## Target density among crystals of space group C2/m

Which of 11 crystals of space group C2/m has a density of 8.066 g/cm³, within 0.300 g/cm³? Density is calculated for one candidate at a time with PBEsol in GPAW.

The following table lists the known mean atomic mass of each candidate.

\begin{tabular}{lr}
\hline
candidate & mean atomic mass (u) \\
\hline
Na4NiPdAs4 & 56 \\
Pb5TeSe4 & 148 \\
Ta2VMoC4 & 70 \\
Nb2W3 & 147 \\
Cd2Pb3Se5 & 124 \\
Ge3Sn4 & 99 \\
Li8AlGaIn4As2 & 48 \\
HfCdO3 & 68 \\
Sn4TeSeS2 & 93 \\
Ag3Mo5 & 100 \\
Al2P3 & 29 \\
\hline
\end{tabular}

In earlier results for crystals of space group C2/m, mean atomic mass and density mostly rise together: a higher mean atomic mass means a higher density. This informs which candidate is tried.

Na4NiPdAs4 is calculated first. Result: 4.354 g/cm³. The result falls short of the target. The next choice, Ge3Sn4, has a higher mean atomic mass of 99 u and gives 6.829 g/cm³. Linear estimate from the last two results: mean atomic mass ≈ 120 u. Nearest remaining candidate: Cd2Pb3Se5 (124 u), result 7.970 g/cm³. The result matches 8.066 g/cm³, so this crystal is the one sought. The search ends after three runs.